Which biaxial strain in the (0001) plane gives TiTeSe (P-3m1) the volume per atom we want?

For TiTeSe (P-3m1), which biaxial strain in the (0001) plane gives a volume per atom of 23.69 Å³, within 0.04 Å³? I find out by running LDA calculations in CP2K. Runs are available at -2, -1, 0, +1 and +2 % and at no other setting.

I start at 0 % and get 23.61 Å³. The value so far is too low. Since stretching a crystal usually gives it more volume, I know which side to search on, and I try +1 % next. It gives 23.71 Å³. This meets the target of 23.69 Å³ within the tolerance, and the search stops. Between the runs, an interpolation puts the exact value of 23.69 Å³ at about +0.80 %.